Picking one of the crystals of three elements to match a transverse speed of sound

Target: transverse speed of sound equal to 4.3 km/s within 0.1 km/s, among 12 crystals of three elements. Method PET-MAD-S 1.6, code UPET 0.3.1, one candidate per run. Earlier calculations give the following volumes per atom for the candidates:

```
candidate,structure,volume per atom (Å³)
LaIn2Sn,P4/mmm,26.66
Hf3TiN4,Cmmm,11.16
In7Sb6As,R3m,33.98
B2PN,P-4m2,8.79
Ge3SnF8,C2,16.69
InAuSn2,P4/mmm,23.55
Ga2In3N5,C2/m,11.36
Cd2AsCl,R3m,29.27
ZrTi3Si4,Pm,15.58
Ca3PF3,Pm-3m,21.00
ZrTiSi2,Pmn2_1,16.27
InAu2Sb3,Imm2,28.04
```

Among crystals of three elements, a larger volume per atom has mostly gone with a lower transverse speed of sound in earlier results, so the search uses that. I started with InAu2Sb3. Result: 1.2 km/s. Below target, so the next candidate has a smaller volume per atom: ZrTi3Si4 at 15.58 Å³. It gives 4.5 km/s. Linear estimate from the last two points: volume per atom about 16.34 Å³. Nearest candidate left: ZrTiSi2 at 16.27 Å³. Result: 4.3 km/s. That is close enough to 4.3 km/s to be within the tolerance, so this crystal is the one sought.